Choosing the strain along [110] under uniaxial stress for InPd (CsCl type) to reach a set volume per atom

For InPd (CsCl type), the aim is a volume per atom of 17.074 Å³ within 0.004 Å³. The strain along [110] under uniaxial stress is varied, and each setting is calculated with PBEsol in VASP 6.6.1. We were able to run the calculations at -3, -2, -1 and 0 %, and at no other settings.

Starting at 0 %, we obtain 17.148 Å³. With the value too high, the choice of the next setting follows from the fact that stretching a crystal usually gives it more volume. Accordingly, -1 % is tried next, and it yields 17.103 Å³. Drawing a straight line through the two most recent points gives roughly -1.6 % for the target. The closest setting we can use is -2 %, and it yields 17.073 Å³. The result is close enough to the target of 17.074 Å³, and the search stops after three runs.